We are looking among 11 films that contain nitrogen for one with a minimum direct gap of 3.482 eV, to within 0.050 eV. Each candidate is calculated separately with PBE in VASP.

The following table collects the mean nearest-neighbour distance of the candidates from earlier calculations.

<table>
<tr><th>candidate</th><th>crystal structure</th><th>film</th><th>mean nearest-neighbour distance (Å)</th></tr>
<tr><td>Sc2AlN3(001)</td><td>C2/m</td><td>11.8 Å</td><td>2.0809</td></tr>
<tr><td>GaN(001)</td><td>rock salt</td><td>8.5 Å</td><td>2.1091</td></tr>
<tr><td>Al5In2N7(0001)</td><td>–</td><td>15 Å, In at the surface</td><td>1.9337</td></tr>
<tr><td>NbNO(110)</td><td>I4_1md</td><td>5.6 Å</td><td>1.8864</td></tr>
<tr><td>Si2N2O(110)</td><td>Cmc2_1</td><td>4.7 Å</td><td>1.6419</td></tr>
<tr><td>AlGa2N3(010)</td><td>Imm2</td><td>4.8 Å</td><td>1.8706</td></tr>
<tr><td>MgGeN2(010)</td><td>Pna2_1</td><td>10.0 Å</td><td>1.8924</td></tr>
<tr><td>ScAlN2(11-20)</td><td>P3m1</td><td>10.0 Å</td><td>1.9153</td></tr>
<tr><td>Al3As2N(100)</td><td>I-4m2</td><td>3.8 Å</td><td>2.1354</td></tr>
<tr><td>GaAl3N4(11-20)</td><td>P3m1</td><td>4.7 Å</td><td>1.8425</td></tr>
<tr><td>Nb3N5(001)</td><td>Cmcm</td><td>10.3 Å</td><td>1.9460</td></tr>
</table>

To pick candidates we lean on earlier results for films that contain nitrogen: those with a larger mean nearest-neighbour distance mostly have a smaller minimum direct gap. We start with Al5In2N7(0001), which gives 0.508 eV. Since we fell short, we look for a smaller mean nearest-neighbour distance. GaAl3N4(11-20), at 1.8425 Å, gives 1.736 eV. That is too low, so next we take a crystal with a smaller mean nearest-neighbour distance: Si2N2O(110), whose mean nearest-neighbour distance is 1.6419 Å. It gives 3.452 eV. This is close enough to the target of 3.482 eV, and the search ends with this crystal after three runs.